The mean nearest-neighbour distance of CdP2 (I4_122) is to reach 2.32 Å, within 0.01 Å, by choice of the share of Cd replaced by Zn. Runs use PBEsol in VASP. The settings open to calculation are 0, 25, 50, 75 and 100 %, and no others.

Starting at 50 % gives 2.30 Å. Too low. With one run the direction is unknown, so a second run is made at 100 %: 2.27 Å.

A straight line through the last two runs reaches the target at about 17 %. The nearest available setting, 25 %, gives 2.32 Å. That is close enough to the target, so the search stops here.